# Search for a specific formation energy among crystals that contain gallium

Which of the 9 crystals that contain gallium has a formation energy within 0.040 eV/atom of −0.469 eV/atom? I calculated the candidates in turn with SevenNet-0, using SevenNet. Below, the candidates are listed with their mean atomic mass, known in advance.

| candidate | structure | mean atomic mass (u) |
|---|---|---|
| LaGa2Ag3O6 | C2/m | 58.16 |
| Mg3GaN | Pm-3m | 31.33 |
| Ga2SeO2 | I4/mmm | 50.08 |
| Al5GaAs2N4 | P31m | 34.21 |
| ScAl2GaAs4 | I4/mmm | 58.54 |
| GaInAs2 | P4/mmm | 83.60 |
| Ga4Sb3As | R3m | 89.89 |
| GaCd2AgO4 | Aem2 | 58.30 |
| Ga3SbAsP | Imm2 | 72.80 |

The choice of the next candidate is guided by earlier results for crystals that contain gallium, in which a higher mean atomic mass mostly coincided with a higher formation energy.

1. For the first candidate, GaCd2AgO4, the formation energy comes out as −1.101 eV/atom.
2. The value is too low. Moving to a higher mean atomic mass, the next candidate was GaInAs2, with 83.60 u, and it gave 0.095 eV/atom.
3. A linear estimate from the last two results points to a mean atomic mass near 71.67 u. The closest remaining candidate is Ga3SbAsP, at 72.80 u, which gives −0.276 eV/atom.
4. That is too high, so the next candidate should have a lower mean atomic mass: ScAl2GaAs4, at 58.54 u. It gave −0.475 eV/atom.

That matches the target of −0.469 eV/atom, so this crystal is the one looked for.